The task is to identify which of 8 films with (010) faces reaches an ionisation energy of 6.036 eV within 0.030 eV. Calculations with PBEsol+U in VASP 6.6.1 treat one candidate at a time. All calculations start from structures relaxed beforehand with PBEsol.

The following table reports the band gap of each candidate from earlier calculations.

```
candidate      crystal structure                     film  band gap (eV)
HfTiO4(010)               P2_1/m                    7.7 Å           4.16
SrFeCuO3(010)               Amm2                    7.9 Å           0.62
Zn3SeS2(010)                Imm2                   11.6 Å           2.30
Cd2SnO4(010)                   –  10 Å, Cd at the surface           0.70
Li2TiO3(010)                Immm                    3.9 Å           3.73
MgCdSnO4(010)                  –  10 Å, Mg at the surface           1.36
CdGeSnO4(010)                  –  10 Å, Ge at the surface           1.51
ZnCdSnO4(010)                  –  10 Å, Zn at the surface           1.11
```

The choice of candidates is guided by earlier results for films with (010) faces, in which a larger band gap mostly coincides with a higher ionisation energy.

For SrFeCuO3(010), the first candidate, the calculation gives 4.091 eV.

Too low a value calls for a larger band gap, so Li2TiO3(010) (3.73 eV) follows. It gives 6.032 eV.

This is the crystal that was looked for, and the search ends.